We want the mean nearest-neighbour distance of Zn3In2S6 (P3m1) to come to 2.405 Å, give or take 0.002 Å, and we look for the biaxial strain in the (0001) plane that does this. Each run is a PBE+D3(BJ) calculation in the unnamed code. Our choice is restricted to 0, +1.2, +2.4 and +3.6 %, because these are the only settings at which a run can be done.

The first run, at 0 %, gives 2.375 Å. The current value is too low, and since stretching a crystal usually moves its atoms apart, we choose +2.4 % for the next run. It yields 2.395 Å. A straight line through the last two runs reaches the target at about +3.6 %. The nearest setting available is +3.6 %, and it gives 2.406 Å. This is close enough to 2.405 Å, so the search is complete after three runs.

The following table summarises the runs discussed so far, from first to last.

| strain (%) | mean nearest-neighbour distance (Å) |
|---|---|
| 0 | 2.375 |
| 2.4 | 2.395 |
| 3.6 | 2.406 |